What pressure brings the volume per atom of TiNiGe (Pnma) to 13.506 Å³, within 0.040 Å³? This was settled by calculations with PBE, using CP2K. No runs can be made at settings other than 0, 3, 6 and 9 GPa.

At 0 GPa, the first run gave 14.143 Å³.
Because the result so far was too high and pressure lowers the volume per atom, 6 GPa was chosen next. It gave 13.641 Å³.
From a straight line through the last two runs, the target is expected at about 7.6 GPa. The closest available setting is 9 GPa, and it gave 13.423 Å³.
Neither 6 GPa nor 9 GPa gives a result within the tolerance, although the target of 13.506 Å³ lies between their results and no available setting lies between them. The closest value, 13.423 Å³, was obtained with 9 GPa. The target would be reached at about 7.9 GPa on a straight line between the two.